## Screening crystals that contain silver for a specified maximum zone-centre phonon frequency without LO shift

Which of these 14 crystals that contain silver reaches a maximum zone-centre phonon frequency without LO shift of 138 cm⁻¹, within 8 cm⁻¹? Candidates are calculated singly with PET-OMAD-S in UPET 0.3.1.

Each candidate's mean atomic mass is available from the start:

| candidate | mean atomic mass (u) |
|---|---|
| ZrZnAgC2 (I-4m2) | 57.7 |
| Al4Ag3 (I4/mmm) | 61.6 |
| ScAgSeS (R3m) | 66.0 |
| Mg3Ag2P2S (P4/mmm) | 47.8 |
| Zn2GaAgS4 (Pmn2_1) | 54.6 |
| HfCuAgHgS4 (I-4) | 84.8 |
| GaAg6Sb (Pmm2) | 104.8 |
| BaAgAs (P-6m2) | 106.7 |
| AgSn2Pb2 (Ccc2) | 151.9 |
| AgMo (Pmma) | 101.9 |
| ZnAl4Ag2Pd (Amm2) | 61.9 |
| CuAg2Pb (Pmn2_1) | 121.6 |
| BaAgTeF (P4/nmm) | 97.9 |
| Cu2AgPt (P4/mmm) | 107.5 |

Guide: in earlier results for crystals that contain silver, the maximum zone-centre phonon frequency without LO shift is mostly lower where the mean atomic mass is higher. We start with AgMo: 220 cm⁻¹. To bring the value down, we choose a higher mean atomic mass. CuAg2Pb has 121.6 u and gives 170 cm⁻¹. The result is above the target, so we move to a higher mean atomic mass and take AgSn2Pb2, at 151.9 u. Result: 133 cm⁻¹. The search ends here: this crystal is the one sought, after three runs.